To find which of 11 sheets that contain sulfur has an electron affinity of 4.23 eV within 0.05 eV, we run LDA calculations in Quantum ESPRESSO 7.5, one candidate at a time.

Each candidate's band gap has been calculated before, and the values are gathered here.

| candidate | form | band gap (eV) |
|---|---|---|
| Al4Te2SeS | single layer | 1.59 |
| FePS4 | single layer | 0.33 |
| ZrS3 | single layer | 0.90 |
| WS2 | 3 layers | 1.09 |
| MoS2 | 2 layers | 1.17 |
| SiS2 | 3 layers | 1.22 |
| WMoSe3S | single layer | 1.68 |
| GaInSeS | single layer | 1.33 |
| Zr2Se3S | single layer | 0.30 |
| ZrSeS | turned 180°, S over S | 0.42 |
| HfS2 | parallel, S over S | 0.90 |

Earlier results for sheets that contain sulfur show that those with a larger band gap mostly have a smaller electron affinity, which helps guide the choice here.

First up is HfS2, which gives 5.49 eV.

With the result above the target, we try WMoSe3S, whose band gap of 1.68 eV is larger. Its result is 3.90 eV.

A linear estimate through the two most recent results gives a band gap of about 1.52 eV. Of the candidates still available, Al4Te2SeS lies nearest at 1.59 eV, and its result is 4.21 eV.

That settles it: this is the crystal the search set out to find.